Calculations with LDA in CP2K are made, candidate by candidate, to find which of 14 crystals of three elements reaches an effective hole mass of 2.135 mₑ within 0.050 mₑ. Before these calculations, the structures were relaxed with r2SCAN.

The minimum direct gap of each candidate is known from earlier calculations and is listed below.

```
candidate	structure	minimum direct gap (eV)
Al5As4P	R3m	1.9
AlB5N6	R3	5.6
Al7As6P	R3m	1.9
PbTiO3	Amm2	2.3
Mg2P2O7	C2/m	5.7
ScAlO3	R3c	4.7
Sc5Al3N8	R-3m	1.4
Sc4InN5	Immm	0.7
ZrSO	P4/nmm	0.8
AlIn3N4	Pm	0.4
Mg4Cd3O7	Imm2	1.1
GaAl3As4	Cc	1.2
Si5Ge6Sn	Pm	0.3
Sc5InN6	P-6m2	1.4
```

The choice is guided by earlier results for crystals of three elements, in which a larger minimum direct gap mostly came with a larger effective hole mass.

The first candidate is AlB5N6, with a calculated effective hole mass of 0.733 mₑ. A larger minimum direct gap is sought because the last value is too low. The candidate Mg2P2O7 (5.7 eV) is taken and gives 2.121 mₑ. The crystal sought is thereby found, and no further candidates are examined.